For AlAgO2 (P6_3/mmc), the question is what biaxial strain in the (11-20) plane gives a minimum direct gap of 3.179 eV, within 0.030 eV. Runs at different settings were calculated in the unnamed plane-wave code with r2SCAN+D3(BJ). No settings other than -1.5, -0.75, 0, +0.75 and +1.5 % can be used in the calculations.

The first run, at +1.5 %, gives 2.736 eV. Since the first result was too low and it came from the setting at the very end of the range, the search had to move in the only direction left. This led to +0.75 %, which gave 2.894 eV. A straight line through the last two runs reaches the target at about -0.60 %. The nearest setting available is -0.75 %, which gives 3.175 eV. The result is within the tolerance, so the search is complete after three runs.